Our goal is a crystal with a band gap of 3.3 eV, within 0.1 eV, chosen from 11 crystals that contain zinc. The calculations use GLLB-SC in GPAW, and we run them for one candidate at a time. Before these calculations, the crystal structures had been relaxed with r2SCAN.

The following table gives the mean atomic mass of each candidate. These values are known before the search begins.

```
candidate    structure  mean atomic mass (u)
Mg2ZnHgTe3S       Pmm2                  91.2
BaSrZnP2        Cmc2_1                  70.5
ZnSiN2          Pna2_1                  30.4
MgZnCd4S6         P3m1                  61.0
Zn2GeSnN4           Pc                  47.3
MgZn3Te4          P3m1                  91.4
MgZn3Se4          P3m1                  67.0
ZnCd2Te2Se        Imm2                 104.1
Zn3SeS2           Imm2                  56.5
Zn3MoN4         Pmn2_1                  43.5
Mg2ZnCdS4         C2/m                  44.3
```

Earlier results for crystals that contain zinc show that those with a higher mean atomic mass mostly have a smaller band gap. We can use this to guide our choice among the candidates. We start with ZnCd2Te2Se, whose band gap comes out as 1.2 eV. Since the value is too low, a crystal with a lower mean atomic mass is chosen next. This is MgZnCd4S6, with 61.0 u, and it gives 2.7 eV. A straight line through the last two results puts the target at a mean atomic mass of about 43.8 u. Of the candidates left, Zn3MoN4 comes nearest, with 43.5 u, and it gives 3.4 eV. That is within the tolerance, which means we have found the crystal we wanted.